## Looking through crystals of three elements for a given maximum zone-centre phonon frequency without LO shift

Which of these 12 crystals of three elements has a maximum zone-centre phonon frequency without LO shift of 776.54 cm⁻¹, within 20.00 cm⁻¹? The maximum zone-centre phonon frequency without LO shift is calculated for one candidate at a time with PBEsol in GPAW 26.7.0. For reference, the table below gives the bulk modulus of the candidates, taken from earlier calculations.

| candidate | structure | bulk modulus (GPa) |
|---|---|---|
| LiAgSe | P2_1 | 47.95 |
| LiInS2 | P3m1 | 37.54 |
| Al2GaSb3 | Imm2 | 53.91 |
| Al4SbAs3 | P3m1 | 66.30 |
| KTlI2 | P-3m1 | 14.93 |
| Nb2AsP | Pmm2 | 190.57 |
| Hg2SeS | P6_3mc | 54.83 |
| InCuO2 | R-3m | 136.39 |
| ScAl3C3 | P6_3/mmc | 174.65 |
| KNa2As | Heusler | 22.75 |
| Li2AuGe | F-43m | 71.47 |
| Cs2NaBr3 | P-3m1 | 14.28 |

For crystals of three elements, the bulk modulus and the maximum zone-centre phonon frequency without LO shift have mostly risen together in earlier results. So we pick candidates with that in mind.

For InCuO2, the first candidate, the calculation gives 658.39 cm⁻¹.

That is too low, so next is a crystal with a higher bulk modulus. This is ScAl3C3, at 174.65 GPa, and it gives 789.42 cm⁻¹.

This is the one. No further candidates are needed.